At what strain along [0001] under uniaxial stress does the uniaxial stress of Ga3AlN4 (P3m1) reach −5.525 GPa, within 0.600 GPa? We answer this with PBEsol calculations in VASP 6.6.1. The settings open to us are limited to -1.6, -0.8, +0.8 and +1.6 %.

A first calculation at +1.6 % yields 5.553 GPa. Because more stretching needs more tensile stress, a result that is too high calls for a move towards +0.8 %. That run gives 2.777 GPa. Drawing a straight line through the last two results suggests about −1.59 %. The nearest setting we can use is −1.6 %, giving −5.485 GPa. That falls within the tolerance, which ends the search after three runs.